The question for this entry: which of 14 crystals that contain carbon has an effective hole mass of 0.38 mₑ, within 0.08 mₑ? We calculate the effective hole mass with PBEsol in CP2K 2026.2, one candidate at a time.

For each candidate, the minimum direct gap is known from earlier calculations and is given in the following table.

\begin{tabular}{lrr}
\hline
candidate & structure & minimum direct gap (eV) \\
\hline
SrGeCO & P3m1 & 1.424 \\
ZnCO3 & R-3c & 4.493 \\
ZrSiC2 & R3m & 0.934 \\
CaCO3 & R-3c & 5.081 \\
Lu2H2C & I-4m2 & 1.387 \\
Al2CS & R3m & 1.682 \\
Si4SnC5 & R3m & 2.266 \\
TiSi2C3 & P6\_3mc & 1.088 \\
HfSi2C3 & P6\_3mc & 0.945 \\
HfSiC2 & P6\_3mc & 1.051 \\
Si2GeC3 & P6\_3mc & 3.160 \\
K4HfCO6 & Imm2 & 3.546 \\
HfC & R3m & 0.596 \\
ZrSi2C3 & P6\_3mc & 0.577 \\
\hline
\end{tabular}

To pick candidates we lean on earlier results for crystals that contain carbon: those with a larger minimum direct gap mostly have a larger effective hole mass. For Al2CS, the first candidate, the effective hole mass is 0.49 mₑ. Above target, so we go to Lu2H2C, whose minimum direct gap is smaller at 1.387 eV. Result: 0.47 mₑ. To bring the value down we choose a smaller minimum direct gap: HfSiC2 has 1.051 eV and gives 0.37 mₑ. This is within the tolerance, so the search ends with this crystal after three runs.